Candidates are drawn from 9 crystals that contain phosphorus, and for each in turn the minimum direct gap is calculated with PBE in Quantum ESPRESSO. The aim is a value of 4.65 eV, within 0.10 eV.

The following table gives, for each candidate, the formation energy as found in earlier calculations.

```
candidate        structure  formation energy (eV/atom)
Al3Ga3Sb3As2P         P31m                      −0.271
NaZnP2HO7              P-1                      −1.960
Al4GaIn2P7            Imm2                      −0.478
AlP            zinc blende                      −0.637
BaIn2SbP            P6_3mc                      −0.524
Al5AsP4                R3m                      −0.601
Au2AsPO8                C2                      −0.978
Sb2AsPO10               C2                      −1.413
Al3B3PN5              P3m1                      −0.806
```

Within crystals that contain phosphorus, earlier work shows that a smaller minimum direct gap is mostly found together with a higher formation energy, and candidates are chosen accordingly.

The search begins with Al3Ga3Sb3As2P, which gives 0.16 eV.

With the result below the target, NaZnP2HO7 follows, having a formation energy of −1.960 eV/atom, which is lower. Its result is 4.65 eV.

This crystal meets the target within the tolerance and is the one sought, found after two runs.